Determination of the biaxial strain in the (001) plane at which AlGaIn2P4 (P-4m2) attains a target volume per atom

The aim was to find the biaxial strain in the (001) plane for which the volume per atom of AlGaIn2P4 (P-4m2) equals 22.898 Å³ to within 0.020 Å³. To this end, r2SCAN calculations were run with VASP. For this search, computations are limited to the settings -1, -0.5, 0, +0.5 and +1 %.

The search was started at -1 %. The result was 22.659 Å³.

So far the result is too low. It is known that stretching a crystal usually gives it more volume. Accordingly, 0 % is chosen as the next setting, and 22.890 Å³ is obtained. This lies within the tolerance, and the search is ended.